# Tuning the electron mean free path at 300 K of Al (fcc): a search over biaxial strain in the (111) plane

At which biaxial strain in the (111) plane does the electron mean free path at 300 K of Al (fcc) come to 28.7 nm, within 0.2 nm? Calculations with r2SCAN, run in the unnamed code, are used to find out. Results can only be obtained for -0.8, 0, +0.8 and +1.6 %.

Starting at 0 %, the result is 27.2 nm. This lies below the target. To establish the direction, a second run is carried out at +0.8 %, which gives 26.1 nm.

The last two runs, joined by a straight line, reach the target at approximately -1.09 %. The next run is therefore at -0.8 %, which gives 28.7 nm. The result is within the tolerance, and no further runs are needed.